The question here is at which biaxial strain in the (001) plane the mean nearest-neighbour distance of Co2Pt4Ge3 (Amm2) reaches 2.454 Å, within 0.001 Å. I answered it with PBE calculations in CP2K. Keep in mind that we can run it at -1, -0.5, 0, +0.5 and +1 %, and at no other setting.

The first setting tried was 0 %, and it gave 2.448 Å. Up to now the value is too low. It is known that stretching a crystal usually moves its atoms apart. Following that, the search moves on to +0.5 %, where the result is 2.451 Å. A linear estimate from the last two runs gives about +1.00 %. The next run was therefore at +1 %, the nearest available setting, with a result of 2.454 Å. That meets the target within the tolerance, so there was no need to go further. In all, the search used three runs.